Matching a desired band gap across crystals that contain rubidium

The aim is to identify one of 11 crystals that contain rubidium with a band gap of 5.6 eV, accurate to 0.2 eV, and PBE0@PBE calculations in GPAW are carried out candidate by candidate. Before these calculations, all structures were relaxed using PBE.

The table below gives the mean atomic mass of each candidate, which is known beforehand.

| candidate | mean atomic mass (u) |
|---|---|
| RbAuC2N2 (R-3) | 56 |
| RbClO4 (F-43m) | 31 |
| Rb5ICl4 (P4/mmm) | 70 |
| Rb2TeF6 (Fm-3m) | 46 |
| Rb2SrPbBr6 (P2_1/c) | 95 |
| Rb3K3Au2O2 (P-4m2) | 80 |
| RbPbI2Br (P4/mmm) | 125 |
| Rb2PtF6 (P-3m1) | 53 |
| CsRbCl2O6 (R3m) | 39 |
| Rb2SnF6 (P-3m1) | 45 |
| Rb2TeI6 (Fm-3m) | 118 |

For crystals that contain rubidium, earlier results show that the mean atomic mass and the band gap mostly move in opposite directions, with a higher mean atomic mass usually coinciding with a smaller band gap, and the search made use of this. The first candidate is RbAuC2N2, whose band gap comes out as 5.1 eV. Too low a result leads next to Rb2TeF6, whose mean atomic mass of 46 u is lower, and the calculation gives 6.1 eV. Drawing a straight line through the two most recent results places the target at a mean atomic mass of roughly 51 u, which leads to Rb2PtF6 (53 u) and a result of 5.5 eV. This value matches the target of 5.6 eV within the tolerance, so this crystal is the one sought.